Here we search among 12 point defects in crystals that contain molybdenum for a change in volume per atom of −1.072 %. A result within 0.100 % counts as a match. We calculate the candidates one after another with PBE+D3(BJ) in GPAW.

Earlier calculations give us the distance to the site's neighbours of every candidate. These values are collected in the following table.

```
candidate    crystal structure                      defect  mean distance to neighbours (Å)
NbW2MoSe8                 Pmm2   P-doped, cell of 24 atoms                            2.422
Mo4TeSe5S2                P3m1                      20% Cl                            2.579
TaMoSe2S2                P-6m2  As-doped, cell of 24 atoms                            2.540
Mo2TeSe2S                 P3m1                    12.5% Sb                            2.818
WMoSe2S2                 P-6m2  Br-doped, cell of 24 atoms                            2.647
Mo4Te3Se2S3               P3m1                    16.7% Sb                            2.707
ZrMoTeS3                  P3m1  Ta-doped, cell of 24 atoms                            2.444
TaMoSeS3                  P3m1  Sc-doped, cell of 24 atoms                            2.517
Mo4TeS7                     Pm                    12.5% Re                            2.494
WMoTeS3                   P3m1   V-doped, cell of 24 atoms                            2.501
Mo4Se5S3                  P3m1  Sb-doped, cell of 36 atoms                            2.731
WMoSeS3                   P3m1                    11.1% Bi                            2.653
```

When we choose among the candidates, a pattern from earlier results helps. In point defects in crystals that contain molybdenum, those with a larger distance to the site's neighbours mostly also have a larger change in volume per atom.

1. We start with As-doped TaMoSe2S2, whose change in volume per atom comes out as −0.901 %.
2. To bring the value down, a crystal with a smaller distance to the site's neighbours is needed. Sc-doped TaMoSeS3, with a distance to the site's neighbours of 2.517 Å, gives 1.564 %.
3. With Sc-doped TaMoSeS3, the value went the wrong way, even though the rule of thumb suggested otherwise. This shows that the distance to the site's neighbours alone does not decide the result. The search goes on. Since the value exceeds the target, the next candidate should have a smaller distance to the site's neighbours. The calculation for P-doped NbW2MoSe8, whose distance to the site's neighbours is 2.422 Å, gives −1.146 %.

We can stop here: this crystal meets the target of −1.072 %.